Finding the biaxial strain in the (001) plane at which SnPbTeSe (P4/mmm) attains a chosen density

Using PBEsol in GPAW, I searched for the biaxial strain in the (001) plane at which the calculated density of SnPbTeSe (P4/mmm) equals 7.68 g/cm³ to within 0.02 g/cm³. Calculations can be carried out only at the following settings: -3, -2, -1 and 0 %.

The first run, at 0 %, gave 7.39 g/cm³. It is known that stretching a crystal usually lowers its density. As my value so far was too low, I moved to -1 %, where the calculation gave 7.53 g/cm³. A straight line through the last two runs reaches the target at about -2.1 %. The nearest available setting is -2 %, which gave 7.68 g/cm³. With this value inside the tolerance, I stopped the search after three runs in total.